### Pressure required for a given lattice parameter a of NiCuTeSe (R3m)

Calculations with AM05 in Quantum ESPRESSO are used to find the pressure that gives NiCuTeSe (R3m) a lattice parameter a of 3.65 Å, with a tolerance of 0.01 Å. Runs are available at 0, 4, 8 and 12 GPa and at no intermediate or further settings.

The first run, at 8 GPa, gives 3.59 Å.

It is known that pressure usually shortens the lattice parameters. With the current value too low, this points to 0 GPa as the next setting. The run gave 3.65 Å.

This is sufficiently close to the target of 3.65 Å, so the search ends after two runs.